We searched 13 crystals that contain germanium for a crystal whose volume per atom equals 12.3 Å³ to within 0.8 Å³, calculating one candidate at a time with LDA in CP2K. The search was guided by the known mean atomic mass of each candidate, given in the table below.

```
candidate      structure  mean atomic mass (u)
Si5Ge7                Cm                    54
Ge4Sn              I-4m2                    82
Ga2Ge2Se5          P-3m1                    76
Ni2Ge           P6_3/mmc                    63
Mg3ZnSi2Ge2N8         P1                    28
Si2Ge               Imm2                    43
Si5Ge             Cmc2_1                    36
SiGe2               P3m1                    58
SiGe4Sn3            Fmm2                    84
La2GeI2             R-3m                   121
InGeSbTe4          I-4m2                   117
Si4GeC              Imm2                    33
Si5GeC4             P3m1                    26
```

Earlier results for crystals that contain germanium showed that those with a higher mean atomic mass mostly had a larger volume per atom. This guided the choice of candidates.

A first calculation for InGeSbTe4 yielded a volume per atom of 29.8 Å³. The result was too high, so a crystal with a lower mean atomic mass was chosen next: Si5Ge, with a mean atomic mass of 36 u. It gave 21.4 Å³. Since the value exceeded the target, the next candidate had a lower mean atomic mass. This was Si5GeC4 (26 u), which gave 12.1 Å³. This crystal met the requirement, and the search ended after three runs.